GaBSbN (P3m1): the pressure that gives a chosen mean nearest-neighbour distance

At which pressure does the mean nearest-neighbour distance of GaBSbN (P3m1) come to 2.000 Å? The tolerance is 0.001 Å. Runs are done with rev-vdW-DF2 in VASP 6.6.1. Calculations can be done for 0, 1.5, 3 and 4.5 GPa and for no other settings.

At 0 GPa, the first calculation gives 2.008 Å. Current value: too high. Since pressure usually brings the atoms closer together, the search moves toward 3 GPa. The run at 3 GPa gives 1.993 Å. The last two points on a straight line give about 1.6 GPa for the target. The run goes to 1.5 GPa, the nearest option, and gives 2.000 Å. This lies within the tolerance. The search ends.